**Matching a required mean nearest-neighbour distance within a set of crystals that contain rubidium**

A mean nearest-neighbour distance of 2.8034 Å, with a tolerance of 0.0400 Å, is to be found among 13 crystals that contain rubidium. Each candidate is calculated separately with PBE in VASP.

Already known for each candidate is the mean atomic mass, as listed here:

```
candidate    structure  mean atomic mass (u)
RbNaTa4O12       F-43m                  56.9
Rb2Ba3Sr3          R3m                 105.7
Rb2SnF6            P-3                  44.8
Rb2MnS2           Ibam                  58.0
CsRbCl8             Pc                  50.2
Rb2Cd8As3P3       P2/m                  86.7
Rb2CdSnBr6      P4/mmm                  88.1
RbAgIBr            R3m                 100.0
Rb2SnI3Br3        Fmm2                 101.1
RbNaNbSe2         P3m1                  71.9
RbK3Pd6Te8          C2                 103.4
RbTlBi2O4           C2                  96.5
RbAu3O2          P-3m1                 118.1
```

Since earlier results for crystals that contain rubidium show that a larger mean nearest-neighbour distance is mostly found together with a higher mean atomic mass, the candidates were chosen accordingly.

A first calculation for RbNaNbSe2 yields 2.8563 Å. As the result is above the target, Rb2MnS2 was chosen next for its lower mean atomic mass (58.0 u). This gives 2.8204 Å. This is therefore the crystal that was being looked for, with the target of 2.8034 Å met within tolerance.